**Biaxial strain in the (010) plane as a handle on the strain normal to the plane of Si2GeO6 (C222)**

I looked for the biaxial strain in the (010) plane that brings the strain normal to the plane of Si2GeO6 (C222) to -2.465 %, within 0.300 %, using r2SCAN in GPAW. Keep in mind that runs are only possible at -2, -1, +1 and +2 %, so the answer has to be one of those settings.

The first setting tried is -1 %, which gives 1.242 %. The current value is too high, and a crystal that is stretched in a plane usually gets thinner across it. That makes +1 % the sensible next step. It gave -1.286 %.

The linear estimate from the last two runs is about +1.9 %. I used the nearest available setting, +2 %, and got -2.585 %. Good enough, as it's inside the tolerance, and the search ends there.